Target: volume per atom of Zr2HfWSi4 (Pm) equal to 16.04 Å³ ± 0.01 Å³, varying the strain along [010] under uniaxial stress. Method: PBEsol, run in VASP 6.6.1. The set of permitted settings is restricted to -3, -2, -1 and 0 %.

A first calculation at 0 % returns 16.19 Å³. The setting −2 % is chosen next, since the value so far is too high and stretching a crystal usually gives it more volume. The calculation at −2 % gives 16.09 Å³.

The linear estimate based on the last two runs is −3.0 %. At −3 %, the nearest setting available, the result is 16.04 Å³. The deviation from 16.04 Å³ is within the tolerance. The search is complete after three runs.